### The pressure at which Ga3AlAs4 (P-43m) reaches a desired density

We look for the pressure that brings the density of Ga3AlAs4 (P-43m) to 5.01 g/cm³, within 0.02 g/cm³, using PBEsol calculations in ABINIT. We can compute the crystal only at 0, 2, 4 and 6 GPa.

At 0 GPa, the calculation returns 4.89 g/cm³.

The value so far is too low. Since pressure raises the density, the next run moves to 2 GPa, which gives 5.02 g/cm³.

That is within the tolerance, so the search stops here.

Interpolating between the runs, exactly 5.01 g/cm³ would fall at about 1.85 GPa.